## Picking a crystal by shear modulus from among crystals of space group P-6m2

Let's find a crystal among 12 crystals of space group P-6m2 whose shear modulus is 37 GPa, within 6 GPa. We run UPET 0.3.1 with PET-OMAD-S on one candidate at a time.

We start from what earlier calculations tell us about the mean nearest-neighbour distance of each candidate:

```
candidate  mean nearest-neighbour distance (Å)
Al3Ag                                    2.800
Ba2Ag2CS                                 2.680
Al6RhIr                                  2.677
TiAlWC                                   2.269
ZrTiC2                                   1.986
Al2CuAg                                  2.610
WMo2C3                                   2.183
GaIr2Pb                                  2.613
Sn2SbI                                   3.137
Mg2BrCl3                                 2.441
Nb4Se3S                                  2.545
KSn2AsBr2                                3.060
```

Earlier results for crystals of space group P-6m2 show that those with a larger mean nearest-neighbour distance mostly have a lower shear modulus, and we use this to guide the choice. Starting with Sn2SbI, the shear modulus is 16 GPa. With the value below the target, KSn2AsBr2 is tried next for its smaller mean nearest-neighbour distance of 3.060 Å. The result is 11 GPa. That went the wrong way: KSn2AsBr2 took us away from the target. The mean nearest-neighbour distance is only a rough guide. As the result falls short of the target, Al3Ag, with a smaller mean nearest-neighbour distance of 2.800 Å, is calculated next and gives 25 GPa. A straight line through the last two results puts the target at a mean nearest-neighbour distance of about 2.577 Å. Of the crystals left, Nb4Se3S comes closest with 2.545 Å, and it gives 68 GPa. From the last two results, a straight line says we need a mean nearest-neighbour distance of roughly 2.729 Å. Among the remaining crystals, Ba2Ag2CS is nearest with 2.680 Å. Its result is 19 GPa. The linear estimate from the last two results is a mean nearest-neighbour distance of about 2.630 Å. We take GaIr2Pb (2.613 Å), the closest one left, and get 33 GPa. This is the one, so we stop the search here.